The question here is at which strain along [100] under uniaxial stress the density of MoAsP (Cmc2_1) reaches 7.00 g/cm³, within 0.01 g/cm³. We answer it with r2SCAN calculations in VASP. Keep in mind that calculations can be run only at 0, +1.2, +2.4 and +3.6 %, so the answer has to be one of these settings.

The search begins at 0 %, with a result of 7.05 g/cm³. The result so far is too high, and stretching a crystal usually lowers its density. On that basis the search continues with +1.2 %, which returns 7.01 g/cm³. With this result inside the tolerance, the search is complete. It took two runs in total.